# Films with (11-20) faces screened for a target surface energy

The aim is to identify, among 10 films with (11-20) faces, one with a surface energy of 1.35 J/m² (within 0.06 J/m²), calculating candidates one after another with PBEsol in the unnamed code.

For reference, the table below lists the mean nearest-neighbour distance of all candidates, taken from earlier calculations.

```
candidate	crystal structure	film	mean nearest-neighbour distance (Å)
MgCd3Te4(11-20)	R3m	6.9 Å	2.7590
ThHg2(11-20)	P6_3/mmc	7.2 Å	3.0276
NbS(11-20)	NiAs type	9.8 Å	2.4360
ZnCdSe2(11-20)	P3m1	6.2 Å	2.4468
Ga4InAs5(11-20)	R3m	8.1 Å	2.4540
Co2NiSi6(11-20)	P-3m1	7.5 Å	2.2871
VMoN2(11-20)	P-6m2	6.9 Å	2.0071
HgCdTe2(11-20)	P3m1	9.2 Å	2.7607
Al6Cu3Ir(11-20)	P3m1	4.1 Å	2.4643
MgSnAs2(11-20)	R3m	6.4 Å	2.5526
```

In earlier results for films with (11-20) faces, a larger mean nearest-neighbour distance usually came with a lower surface energy. Candidates were selected with this in mind. The search opens with MgCd3Te4(11-20), whose surface energy comes out at 0.31 J/m². Below target. Next is NbS(11-20), chosen for its smaller mean nearest-neighbour distance (2.4360 Å), with the result 1.36 J/m². The search thus ends with this crystal, which meets the target within the tolerance.